The aim is to identify the biaxial strain in the (0001) plane for which the strain normal to the plane of Sc2Ni2SnS (R3m) equals 1.1 % to within 0.1 %. This is addressed by calculations with UPET 0.3.1 at the PET-OMat-S level. The set of settings for which runs are possible is limited to -2, -1, +1 and +2 %.

The first calculation, at +2 %, gives -1.2 %. The last value was found to be too low. This points to the side of +1 %, because a crystal that is stretched in a plane usually gets thinner across it, and a value of -0.6 % was obtained with that setting. The straight line through the two latest values crosses the target at roughly -1.8 %. Accordingly, -2 % is chosen as the nearest available setting, and 1.3 % is obtained. A setting between -2 % and +1 % is required, since the target lies between their results. At -1 %, 0.6 % is obtained. The target of 1.1 % lies between the results for -2 % and -1 %, which are neighbouring settings, but neither result is within the tolerance. The closest is -2 %, with 1.3 %. Linear interpolation between the two results reaches the target at about -1.7 %.